### Reaching a target band gap in CuRhO2 (R-3m) by varying the share of Rh replaced by Al

At which share of Rh replaced by Al does the band gap of CuRhO2 (R-3m) come to 0.610 eV, within 0.070 eV? This is determined here by calculations with AM05, carried out in SIESTA. The geometries of the crystals come from an earlier relaxation with PBEsol. Runs can be performed at 0, 33.3, 66.7 and 100 %, and at no settings in between.

The search begins at 66.7 %, with a result of 1.656 eV. The value is above the target. Since one run alone does not indicate the direction, a second calculation follows at 33.3 %, yielding 0.928 eV. Since the change was in the right direction but too small, the next calculation goes further, to 0 %, and gives 0.640 eV. This meets the target of 0.610 eV within the tolerance, so the search stops after three runs.